The task is to find which of 13 crystals that contain ruthenium has a density of 8.75 g/cm³, within 0.30 g/cm³. Single-candidate runs with PET-OMAD-S in UPET are used. The following table gives the mean atomic mass, known beforehand, for every candidate.

```
candidate   structure  mean atomic mass (u)
Sr2TiRuO6      P4/mmm                 42.02
Co3Ru3WMo       P-6m2                 94.97
TiRu2W         P4/mmm                108.46
GaRu3Ge2       P6/mmm                 86.37
SrRu2O6         P-31m                 42.86
SrCaRu4P4        Cmmm                 65.59
RuWN           P4/nmm                 99.64
NiIrRu2         P-6m2                113.26
Ti2TaNbRu4     P4/mmm                 96.73
Ru4Si3Pb           R3                 86.97
TiTaCuRu        F-43m                 98.36
CuRuMo2          P4mm                 89.13
PtRu3            Imm2                124.57
```

Among crystals that contain ruthenium, a higher mean atomic mass mostly goes with a higher density, according to earlier results. The choice of the next candidate follows this trend.

Starting with Ti2TaNbRu4 gives 10.82 g/cm³. The result is too high. GaRu3Ge2, with a lower mean atomic mass of 86.37 u, follows and gives 8.79 g/cm³. This crystal satisfies the tolerance for the target value 8.75 g/cm³, which ends the search after two runs.